At which strain along [001] under uniaxial stress does the uniaxial stress of Mg6ZnCdO8 (P4/mmm) come to 4.02 GPa, within 0.40 GPa? This is determined with PBEsol in VASP. No settings other than -2, -1, +1 and +2 % were considered in the runs.

At +1 %, the first run yields 2.04 GPa. It is known that more stretching needs more tensile stress. As the current value is too low, +2 % is run next and gives 3.85 GPa. The target is thus met within the tolerance after two runs.